The question was which of these 13 crystals that contain indium has a mean nearest-neighbour distance of 2.72 Å, give or take 0.03 Å. I ran the candidates one by one with SevenNet-l3i5+D3(BJ) in SevenNet. The table lists the mean atomic mass of each candidate. These values were known beforehand.

| candidate | mean atomic mass (u) |
|---|---|
| AlInO3 (P6_3/mmc) | 38 |
| In4Se3S (Pm) | 91 |
| In4GeO8 (C2/m) | 51 |
| ScAl2InN4 (P4mm) | 34 |
| AlIn2Sb3 (P3m1) | 104 |
| GaInAsP (Pmn2_1) | 73 |
| In2TeSe (Cm) | 109 |
| Al3InN4 (P-43m) | 31 |
| Sc2GaInO6 (R3) | 37 |
| GaIn2N3 (Cm) | 57 |
| Ga3InO6 (R3) | 42 |
| Ga3In5Te3Se5 (Cm) | 98 |
| Mg2In2O5 (C2/m) | 40 |

For crystals that contain indium, earlier results show a clear trend. A higher mean atomic mass usually means a larger mean nearest-neighbour distance. So I picked candidates with that in mind.

The first candidate was Al3InN4. Its mean nearest-neighbour distance came out at 1.94 Å. Too low. Next was AlIn2Sb3, with a higher mean atomic mass of 104 u. The result was 2.74 Å. That matches 2.72 Å within the tolerance. This is the one. It took two runs.